Using r2SCAN in the unnamed plane-wave code, the change in volume per atom is calculated for one candidate after another, in order to find which of 11 sulfur-doped crystals reaches −0.94 % within 0.20 %. The table below lists the distance to the site's neighbours of each candidate, as obtained in earlier calculations.

| candidate | crystal structure | defect | mean distance to neighbours (Å) |
|---|---|---|---|
| YVO4 | I4_1/a | S-doped, cell of 24 atoms | 2.140 |
| Ga4CdSb4Se | R3m | S-doped, cell of 30 atoms | 2.519 |
| YGaO3 | Pnma | S-doped, cell of 40 atoms | 2.404 |
| In3AgP2Te2 | P-4m2 | S-doped, cell of 32 atoms | 2.666 |
| ZnGeO3 | R3c | S-doped, cell of 40 atoms | 2.190 |
| Ca2SiO4 | I4/mmm | S-doped, cell of 35 atoms | 2.164 |
| GaCdSbSe | R3m | S-doped, cell of 52 atoms | 2.555 |
| Ti4Bi2O11 | C2/m | S-doped, cell of 34 atoms | 2.354 |
| IrSb3 | Im-3 | S-doped, cell of 32 atoms | 2.736 |
| Nb4VSe8 | P6_3/mmc | S-doped, cell of 26 atoms | 2.445 |
| Ba2IrO4 | I4/mmm | S-doped, cell of 35 atoms | 2.326 |

Among sulfur-doped crystals, the change in volume per atom has in earlier results mostly fallen as the distance to the site's neighbours rises, and the search is guided accordingly.

For S-doped In3AgP2Te2, the first candidate, the calculation gives 1.03 %. The value is too high. Taking S-doped IrSb3 next, whose distance to the site's neighbours is 2.736 Å and thus larger, gives −0.86 %. The result matches the target of −0.94 % within the tolerance, so this crystal is the one looked for, found after two runs.